Calculations with VASP at the PBEsol level are employed to determine the share of S replaced by Se at which the Debye temperature of MgS (rock salt) equals 467.5 K within 9.0 K. Only the settings 0, 50, 75 and 100 % are accessible to the calculations, which restricts the comparison to these points.

A calculation at 75 % provides the starting value of 423.6 K. This value is too low, and since a single run cannot show which direction to take, a second run is made at 100 %, giving 392.1 K. A linear estimate based on the two latest runs gives roughly 40 %, and the calculation at the closest available setting, 50 %, returns 462.4 K. This lies within the tolerance, and the search ended there.